**Searching crystals that contain aluminium for a chosen band gap**

We search 11 crystals that contain aluminium for a band gap of 0.751 eV, within 0.060 eV, calculating one candidate at a time with SCAN in VASP 6.6.1. The calculations start from crystal structures that LDA has already relaxed.

Our starting point is the mean atomic mass of each candidate, listed below.

```
candidate   structure  mean atomic mass (u)
InAlSb2           R3m                  96.3
Al4CuRh          I422                  45.7
La2AlGaSe6       C2/m                  84.8
La2AlGaS6        C2/m                  56.7
AlPtPb           Imma                 143.1
Al3BAs4           R3m                  48.9
La2AlGaO6        C2/m                  47.1
Al3BP4            R3m                  27.0
AlGaSbAs          R3m                  73.3
AlAuPbAs2        Pmmm                 116.2
AlGaSbAs         P3m1                  73.3
```

For crystals that contain aluminium, earlier results link a higher mean atomic mass to a smaller band gap in most cases. We let this steer the search.

We start with AlPtPb, whose band gap comes out at 0.000 eV. We need a higher value, so we choose AlAuPbAs2, with a lower mean atomic mass of 116.2 u. Its result is 0.000 eV. The result falls short, so we pick InAlSb2, whose mean atomic mass is lower at 96.3 u. We obtain 0.835 eV. With a target of 0.751 eV, the results and the search rule bound the mean atomic mass below by 96.3 u and above by 116.2 u. No untried candidate lies within these bounds, so the search stops after three runs without a result. The closest result is that of InAlSb2, 0.835 eV.